At what biaxial strain in the (11-20) plane does the density of KTiS2 (R-3m) reach 2.87 g/cm³, within 0.01 g/cm³? Calculations with MACE-MPA-0 in MACE answer this. The choice of setting is limited to -3, -1.5, 0, +1.5 and +3 %.

The first run, at 0 %, gives 2.99 g/cm³. A value that is too high calls for a change of setting. It is known that stretching a crystal usually lowers its density. This points to +1.5 %. With +1.5 %, the value is 2.93 g/cm³. The next setting comes from a straight line through the last two runs, which gives about +3.0 %. The nearest available choice is +3 %. The run there gives 2.87 g/cm³. This lies close enough to the target of 2.87 g/cm³. The search stops after three runs.

The table below lists every run in chronological order.

```
strain (%),density (g/cm³)
0,2.99
1.5,2.93
3,2.87
```